Adjusting the biaxial strain in the (001) plane to reach a target minimum optical phonon frequency in InP (zinc blende)

We look for the biaxial strain in the (001) plane at which InP (zinc blende) has a minimum optical phonon frequency of 288.37 cm⁻¹. A result within 0.80 cm⁻¹ of this counts as a match. All runs use PBE in VASP 6.6.1. It helps to know from the start that runs are possible only at -2, -1, +1 and +2 % and at no setting in between.

As a starting point we choose -1 %, and the calculation gives 286.08 cm⁻¹. The result is lower than we want, but one run cannot tell us the direction to take. We therefore make a second run at -2 %, which gives 288.66 cm⁻¹. This is within the tolerance, so we stop. In total the search needed two runs. To hit 288.37 cm⁻¹ exactly, we would need a setting of about -1.89 %, as an interpolation between the runs shows.